Finding the biaxial strain in the (100) plane that gives LaTa2AlO8 (C2) a chosen mean nearest-neighbour distance

Which biaxial strain in the (100) plane gives LaTa2AlO8 (C2) a mean nearest-neighbour distance of 1.9316 Å, within 0.0005 Å? We find out by calculation with PBE in VASP 6.6.1. Runs are available only at -1, 0, +1 and +2 %.

We begin at 0 %. The result is 1.9349 Å.

So far the value is too high. We know that stretching a crystal usually moves its atoms apart. The search therefore moves to −1 %. The result is 1.9317 Å. This meets the target within the tolerance. The search took two runs.